The question here is at which pressure the lattice parameter a of NaS (P6_3/mmc) reaches 4.305 Å, within 0.010 Å, and calculations with PBE in VASP are used to answer it. It should be kept in mind that the available settings are restricted to 0, 2, 4 and 6 GPa, and no calculation can be performed between or beyond them.

The search opens with a run at 0 GPa, which gives 4.507 Å. It is known that pressure usually shortens the lattice parameters. With the current value too high, this fixes the side on which the search must continue, and the run with 2 GPa returned 4.421 Å.

A linear estimate from the last two results places the target at about 4.7 GPa, so the next run is made at 4 GPa, the closest setting available, and gives 4.356 Å. On a linear estimate based on the last two runs the target lies at roughly 5.6 GPa. Of the settings available, 6 GPa comes closest, and there the result is 4.302 Å. With this value inside the tolerance, the search comes to an end.